The volume per atom of Sr2HfTiO6 (P4/mmm) should come to 12.61 Å³, within 0.03 Å³. The question is which pressure achieves this. Runs with PET-OMAD-S in UPET are used to find out. Settings are fixed in advance. They are 0, 3, 6 and 9 GPa, and runs are possible at these only.

First run: at 0 GPa, the value is 12.81 Å³. The value so far is too high. It is known that pressure lowers the volume per atom. The next setting is therefore 6 GPa. It gives 12.40 Å³. A straight line through the last two runs reaches the target at about 2.9 GPa. The nearest available setting is 3 GPa. It gives 12.60 Å³. That is close enough to 12.61 Å³. No further runs are needed.

Below is the full list of runs. The rows follow the order of the calculations.

```
pressure (GPa)  volume per atom (Å³)
0                              12.81
6                              12.40
3                              12.60
```